For Hf3Ti4N7 (R-3m), we look for the biaxial strain in the (0001) plane at which the density comes to 9.395 g/cm³, allowing a deviation of 0.010 g/cm³. Each run uses PBE in VASP 6.6.1. Calculations are available only at the following settings: -0.8, 0, +0.8 and +1.6 %.

Starting at +1.6 %, the calculation yields 9.127 g/cm³. The value so far is too low. Because stretching a crystal usually lowers its density, the next setting should lie on the side this indicates, so we try 0 %. It gives 9.305 g/cm³. Drawing a straight line through the last two points gives an estimate of about -0.81 %. We run the nearest setting, -0.8 %, and get 9.396 g/cm³. Since this result is within the tolerance of the target, no further run is needed.